Task: find the biaxial strain in the (100) plane at which the mean nearest-neighbour distance of Si2Ge3 (R3m) reaches 2.4331 Å, within 0.0010 Å. Calculations with SevenNet-l3i5 in SevenNet 0.13.0. Runs are available only at -1.5, 0, +1.5 and +3 %.

Run 1, at 0 %: 2.4271 Å. The result is too low, and stretching a crystal usually moves its atoms apart. That points to +3 %, which was run next and gives 2.4365 Å. A line through the last two results gives about +1.9 %. Nearest setting is +1.5 %, result 2.4330 Å. This is within the tolerance around the target of 2.4331 Å, so the search ends here after three runs.

Run list, in order of execution:

| strain (%) | mean nearest-neighbour distance (Å) |
|---|---|
| 0 | 2.4271 |
| 3 | 2.4365 |
| 1.5 | 2.4330 |